# Finding the pressure at which Ge4Se3S (Pm) reaches a set density

Question: at which pressure does the density of Ge4Se3S (Pm) reach 5.267 g/cm³, within 0.030 g/cm³? I answer it with rev-vdW-DF2 calculations in VASP 6.6.1. Runs are possible at 0, 1, 2, 3 and 4 GPa only, so I have to work with those points.

At 3 GPa the first run gives 5.508 g/cm³. The value so far is too high. Since pressure raises the density, I moved to 1 GPa, which gives 5.250 g/cm³. The result matches the target of 5.267 g/cm³ closely enough, so I end the search.